Searching films with (010) faces for a wanted ionisation energy

Among 9 films with (010) faces, we look for an ionisation energy of 4.73 eV. A deviation of up to 0.10 eV is accepted. Candidates are calculated one by one with r2SCAN, using VASP. Here is the band gap for each candidate, taken from earlier calculations.

| candidate | crystal structure | film | band gap (eV) |
|---|---|---|---|
| HfSiO4(010) | Cmmm | 13.1 Å | 2.20 |
| Sc5GaN6(010) | C2/m | 9.4 Å | 1.32 |
| MgCd2C3N6(010) | C2/m | 15.5 Å | 2.62 |
| Sc4InN5(010) | Immm | 4.5 Å | 1.45 |
| LiBO2(010) | P2_1/c | 6.6 Å | 5.96 |
| ScInN2(010) | Pmc2_1 | 6.1 Å | 1.52 |
| SnSiO4(010) | Cmmm | 16.1 Å | 2.16 |
| Zn2BeSeS2(010) | Imm2 | 5.6 Å | 2.70 |
| Ga3Sb2P(010) | Imm2 | 18.7 Å | 0.51 |

Earlier results for films with (010) faces give a useful rule. A larger band gap mostly comes with a higher ionisation energy. So the band gap guides the choice. For SnSiO4(010), the first candidate, the ionisation energy is 7.42 eV. Since the result is too high, we choose a crystal with a smaller band gap. This is Ga3Sb2P(010), at 0.51 eV. Its result is 4.72 eV. So this is the crystal we were looking for.